Selecting among crystals of three elements by maximum zone-centre phonon frequency without LO shift

Which of 11 crystals of three elements has a maximum zone-centre phonon frequency without LO shift of 236.2 cm⁻¹, within 10.0 cm⁻¹? To answer this, the maximum zone-centre phonon frequency without LO shift is calculated with r2SCAN in VASP for one candidate after another.

For each candidate, the mean nearest-neighbour distance has been calculated before. These values are collected in the table below.

| candidate | structure | mean nearest-neighbour distance (Å) |
|---|---|---|
| GaIn2P3 | I-4m2 | 2.4693 |
| ZrTaC2 | R-3m | 2.2692 |
| CdHgS2 | P-4m2 | 2.5542 |
| Al2SbAs | Pmn2_1 | 2.5104 |
| MnPtP | half-Heusler | 2.5293 |
| HfSnTe4 | Imma | 2.9039 |
| TiIrSb | half-Heusler | 2.6586 |
| MnHgSi | half-Heusler | 2.7031 |
| Al4P3N | P-43m | 2.1237 |
| KMgP | P4/nmm | 2.8853 |
| RbCdSb | P4/nmm | 3.2232 |

For crystals of three elements, earlier results indicate that the maximum zone-centre phonon frequency without LO shift is mostly lower where the mean nearest-neighbour distance is larger. The choice of candidates follows this trend.

We start with Al2SbAs, which gives 368.3 cm⁻¹. Since the value is too high, the next choice is MnHgSi, with a larger mean nearest-neighbour distance of 2.7031 Å. The result is 200.0 cm⁻¹. A linear estimate puts the target at a mean nearest-neighbour distance of about 2.6617 Å. Of the remaining crystals, TiIrSb comes closest with 2.6586 Å, and its calculation gives 231.3 cm⁻¹. With this result, the search for a crystal near 236.2 cm⁻¹ is complete.